### ScInO3 (R3c): finding the biaxial strain in the (0001) plane that gives the wanted density

Here we look for a biaxial strain in the (0001) plane that brings the density of ScInO3 (R3c) to 5.922 g/cm³. The tolerance is 0.010 g/cm³. The runs use PET-OMAD-S in UPET 0.3.1. Pick from -4.5, -3, -1.5 and 0 %. Those are the only settings we can run.

Our first setting is 0 %. It gives 5.671 g/cm³. The last value was too low. Since stretching a crystal usually lowers its density, the right move is toward −1.5 %. The result there is 5.743 g/cm³. The linear estimate from the last two runs is about −5.2 %. The nearest setting is −4.5 %. There we get 5.915 g/cm³. This is close enough to the target of 5.922 g/cm³, and we stop after three runs.